## The minimum direct gap of crystals that contain caesium and the choice of a candidate

Among 12 crystals that contain caesium, a crystal is sought whose minimum direct gap is 3.8 eV, within 0.1 eV. Each candidate is calculated in turn with PBE, using VASP.

For each candidate, previous calculations provide the formation energy, as shown below.

| candidate | structure | formation energy (eV/atom) |
|---|---|---|
| CsLiSO4 | P6_3 | -1.9204 |
| Cs2LiLaI6 | Fm-3m | -1.6149 |
| Cs2SnPbI6 | P4/mmm | -1.0924 |
| CsSn2Br5 | I4/mcm | -1.1560 |
| Cs2KScCl6 | Fm-3m | -2.1299 |
| CsI | CsCl type | -1.6345 |
| CsPbIBr2 | P4/mmm | -1.3038 |
| CsI3 | Pnma | -0.9887 |
| CsRbCd2F6 | Fm-3m | -2.4453 |
| Cs3Ta2NbO9 | P-3m1 | -2.3454 |
| CsCd4As3 | P4/mmm | -0.2569 |
| CsSnPbCl5 | Fmmm | -1.3714 |

Among crystals that contain caesium, a higher formation energy has in earlier results mostly gone with a smaller minimum direct gap. The search makes use of this.

The first candidate is Cs2LiLaI6, whose minimum direct gap comes out as 3.0 eV.

Since the result is too low, CsLiSO4 is chosen next for its lower formation energy of -1.9204 eV/atom. The result is 5.4 eV.

A straight line through the last two results puts the target at a formation energy of about -1.7167 eV/atom. Of the candidates left, CsI comes nearest (-1.6345 eV/atom), and it gives 3.8 eV.

This lies within the tolerance of the target, and the crystal is the one looked for. The search ends after three runs.